At which pressure does the volume per atom of YCd3 (Fm-3m) come to 23.485 Å³, within 0.070 Å³? This is answered with optB88-vdW in CP2K. The calculations cover only the settings 0, 1, 2, 3 and 4 GPa.

The search starts at 3 GPa. This gives 22.411 Å³. So far the value is too low. It is known that pressure lowers the volume per atom. The search therefore moves to 1 GPa, which gives 23.069 Å³.

A linear estimate from the last two runs puts the target near -0.3 GPa. The closest available setting is 0 GPa, which gives 23.444 Å³. This lies close enough to the target of 23.485 Å³. The search stops after three runs.